This search looks among 13 crystals that contain aluminium for a Young's modulus of 72.0 GPa within 1.0 GPa. Candidates are taken one by one, and each is calculated with GFN1-xTB in tblite. The volume per atom of each candidate is known from earlier calculations and is listed in the table below.

```json
[
  {"candidate": "Al4AsP2N", "structure": "R3m", "volume per atom (Å³)": 19.27},
  {"candidate": "Al6As5P", "structure": "P3m1", "volume per atom (Å³)": 21.59},
  {"candidate": "AlP", "structure": "R-3m", "volume per atom (Å³)": 22.79},
  {"candidate": "AlGa4InAs2P4", "structure": "Cm", "volume per atom (Å³)": 22.92},
  {"candidate": "Al6AsP5", "structure": "P31m", "volume per atom (Å³)": 21.44},
  {"candidate": "Al3Ga2InAs3P3", "structure": "Cm", "volume per atom (Å³)": 22.57},
  {"candidate": "Al6GaAs6P", "structure": "Cm", "volume per atom (Å³)": 21.90},
  {"candidate": "AlGa8InAs10", "structure": "P-4", "volume per atom (Å³)": 23.90},
  {"candidate": "Al2Ga2SbAsP2", "structure": "C2", "volume per atom (Å³)": 23.10},
  {"candidate": "Al4GaIn3As2P6", "structure": "Cm", "volume per atom (Å³)": 23.17},
  {"candidate": "AlGa5As4P2", "structure": "P1", "volume per atom (Å³)": 23.11},
  {"candidate": "AlB5As2P4", "structure": "P3m1", "volume per atom (Å³)": 13.89},
  {"candidate": "Al2Ga2SbAs2P", "structure": "P2", "volume per atom (Å³)": 23.53}
]
```

Earlier results for crystals that contain aluminium show that those with a larger volume per atom mostly have a lower Young's modulus, and we use this to guide the choice.

We start with AlGa4InAs2P4, which gives 87.4 GPa. Since the result is above the target, the next candidate should have a larger volume per atom. We choose AlGa8InAs10 (23.90 Å³), which gives 67.5 GPa. We next take Al2Ga2SbAs2P, whose volume per atom of 23.53 Å³ is closest to the linear estimate of 23.68 Å³ from the last two results. It gives 70.2 GPa. This is too low, so we move to a crystal with a smaller volume per atom: Al4GaIn3As2P6, with 23.17 Å³. It gives 72.5 GPa. This crystal meets the target within the tolerance, and no further candidates need to be checked.